Tuning the minimum direct gap of AlN (wurtzite) by biaxial strain in the (0001) plane

At what biaxial strain in the (0001) plane does the minimum direct gap of AlN (wurtzite) equal 3.54 eV to within 0.03 eV? This is determined by PBEsol calculations in Elk 10.4.9. The geometries were taken from a prior relaxation with r2SCAN. The set of permitted settings is restricted to 0, +1, +2 and +3 %.

A first calculation at 0 % returns 4.16 eV. An extreme setting was used first and gave a value above the target. The search is thus confined to the settings on the opposite side, of which +1 % is taken next. It yields 3.96 eV. A straight line through the last two runs reaches the target at about +3.1 %. The nearest available setting is +3 %, which gives 3.56 eV. With this result the target of 3.54 eV is reached within the tolerance, and the search stops.